### Screening films that contain tantalum for a chosen electron affinity

Our goal is to find, among 9 films that contain tantalum, a crystal with an electron affinity of 4.542 eV, to within 0.090 eV. The electron affinity is calculated with r2SCAN in GPAW, one candidate at a time. We start from what earlier calculations tell us about the band gap of each candidate:

```
candidate       crystal structure    film  band gap (eV)
Ta2O5(010)                   Cmmm  19.7 Å           1.40
TaAsO(010)                 P2_1/c   5.6 Å           0.30
Ba2YTaO6(110)               Fm-3m   8.9 Å           2.63
TaAlO4(001)                  P2/c   7.3 Å           3.44
TaNbAsP(010)                   Pc   9.6 Å           0.00
TaNbO5(010)                P2_1/m   7.7 Å           2.91
TaNO(001)                  P2_1/c  10.3 Å           2.21
Ba2TaBiO6(010)               C2/m   6.1 Å           3.40
TaRhO4(110)                I4_1md   7.1 Å           0.73
```

To choose the next candidate, we lean on earlier results for films that contain tantalum, which show that those with a larger band gap mostly have a smaller electron affinity.

Starting with Ba2TaBiO6(010), the electron affinity is 2.099 eV. This is below the target. The next crystal is TaRhO4(110), whose band gap of 0.73 eV is smaller. It gives 6.072 eV. A straight line through the last two results puts the target at a band gap of about 1.76 eV. Of the crystals left, Ta2O5(010) comes closest with 1.40 eV, and it gives 4.476 eV. This is the one, so we stop the search here.